Which strain along [100] under uniaxial stress gives ReMo3S8 (Imm2) the wanted transverse strain

At which strain along [100] under uniaxial stress does ReMo3S8 (Imm2) have a transverse strain of -0.349 %, within 0.030 %? The calculations below, done with PBE+D3(BJ) in VASP, answer this. The setup allows runs at -1.5, -0.75, +0.75 and +1.5 % and at no other settings.

The first run, at -1.5 %, gives 0.325 %.
The value so far is too high. Since a crystal that is stretched in one direction usually shrinks across it, the next run was -0.75 %, which gave 0.165 %.
The last two runs give a linear estimate of about +1.66 %. The next run is at +1.5 %, the nearest setting, and gives -0.344 %.
This meets the target of -0.349 % within the tolerance, and the search stops after three runs.

Here are the runs, in the order in which they were made:

```
strain (%)  transverse strain (%)
-1.5                        0.325
-0.75                       0.165
1.5                        -0.344
```